Among 9 crystals that contain indium, we seek one with an effective electron mass of 0.05 mₑ to within 0.01 mₑ, calculating the effective electron mass with rSCAN in VASP for one candidate at a time. The crystal structures had previously been relaxed with r2SCAN.

Previously computed values of the minimum direct gap are collected for all candidates in the following table.

\begin{tabular}{lrr}
\hline
candidate & structure & minimum direct gap (eV) \\
\hline
HfIn4Si2GeO14 & Cm & 3.1 \\
ScAl2In3N6 & C2 & 2.5 \\
In8As5P3 & Pm & 0.3 \\
AlGaInAs3 & P3m1 & 0.6 \\
AlInAg2Te4 & I-4 & 1.0 \\
InCu7O4 & C2/m & 0.7 \\
In3AsP2 & I-4m2 & 0.7 \\
ScAl2InO6 & R3 & 4.2 \\
Al2Ga2InN5 & R3m & 1.4 \\
\hline
\end{tabular}

Among crystals that contain indium, previous calculations show that a larger minimum direct gap generally accompanies a larger effective electron mass. The selection is informed by this correlation. The search starts with Al2Ga2InN5, yielding 0.21 mₑ. Since the result lies above the target, the next candidate should have a smaller minimum direct gap. The choice is In8As5P3 (0.3 eV), giving 0.03 mₑ. A linear estimate based on the two latest results gives a minimum direct gap of about 0.4 eV. The closest remaining crystal, AlGaInAs3 (0.6 eV), yields 0.06 mₑ. Agreement with 0.05 mₑ is achieved within the tolerance, identifying this crystal as the one sought.